Finding the pressure at which Hf4CN3 (I4/mmm) reaches a target lattice parameter a

We sought the pressure at which the lattice parameter a of Hf4CN3 (I4/mmm) reaches 4.5399 Å, within 0.0040 Å, using MACE-MPA-0 calculations in MACE. Only the settings 0, 4, 8, 12 and 16 GPa are accessible in the present set of runs.

The first run, at 0 GPa, gives 4.5471 Å.

At this stage the result was too high. It is known that pressure usually shortens the lattice parameters, so 4 GPa was chosen next, giving 4.5281 Å. The search ended without a match. Although the target of 4.5399 Å falls between the results for 0 GPa and 4 GPa, which are adjacent settings, both lie outside the tolerance. Of the two, 0 GPa comes closest (4.5471 Å). A straight line between them reaches the target at roughly 1.5 GPa.